# Tuning the volume per atom of Zn2Sn3O8 (C2/m) by pressure

Sought: the pressure that gives Zn2Sn3O8 (C2/m) a volume per atom of 12.63 Å³ ± 0.02 Å³. Method: PET-OMat-S. Program: UPET. Calculations are available only at 0, 1.5, 3 and 4.5 GPa.

The search begins at 0 GPa with a result of 12.96 Å³. It is known that pressure lowers the volume per atom. As the value so far is too high, the search continued with 1.5 GPa. The result was 12.78 Å³. A straight line through the last two runs reaches the target at about 2.7 GPa. The nearest available setting is 3 GPa, which gives 12.62 Å³. This satisfies the tolerance for the target value 12.63 Å³, and the search ends after three runs.